# Finding the share of S replaced by Te that gives W2MoSe3S3 (single layer) a chosen mean nearest-neighbour distance

This section asks what share of S replaced by Te brings the mean nearest-neighbour distance of W2MoSe3S3 (single layer) to 2.513 Å. A tolerance of 0.007 Å applies, and the calculations use r2SCAN in VASP 6.6.1. No settings other than 0, 33.3, 66.7 and 100 % can be run.

At 100 %, the first calculation gives 2.594 Å. The opening run, at an outermost setting, returned a value above the target. All remaining candidates lie on one side of it. The search continues with 33.3 %, which gives 2.490 Å. The target lies between the results at 33.3 % and 100 %. The next run is therefore at 66.7 %, between the two. It gives 2.526 Å. The settings 33.3 % and 66.7 % are neighbours, and their results enclose the target of 2.513 Å. Both fall outside the tolerance. Of the two, 66.7 % is closer, with 2.526 Å. The target would be reached at about 55 % on a straight line between them.